Here the biaxial strain in the (11-20) plane serves as the setting to be tuned. The goal is a volume per atom of 20.265 Å³ for GaP (wurtzite), within 0.070 Å³, as calculated with PET-MAD-S 1.6 in UPET 0.3.1. The available runs cover the settings 0, +1.5, +3 and +4.5 %. No other setting can be run.

Starting at +1.5 %, the calculation returns 20.697 Å³.

The last result was too high. The correction follows from the fact that stretching a crystal usually gives it more volume. The next run was made at 0 %. This gave 20.238 Å³.

With this result, the target of 20.265 Å³ is met within the tolerance. The search is complete.

An interpolation between the runs places the exact value of 20.265 Å³ at about +0.09 %.